Which pressure gives SrBi2O6 (P-31m) a density of 7.11 g/cm³, within 0.03 g/cm³? Runs with r2SCAN in VASP are used to find it. Runs are available only at 0, 2.5, 5 and 7.5 GPa.

The search starts at 0 GPa. The result is 6.89 g/cm³. So far the result is too low. Because pressure raises the density, the search moved to 5 GPa. That run gave 7.31 g/cm³. A straight line through the last two runs reaches the target at about 2.6 GPa. The nearest available setting is 2.5 GPa. It gives 7.11 g/cm³. No further runs are needed. The tolerance is met.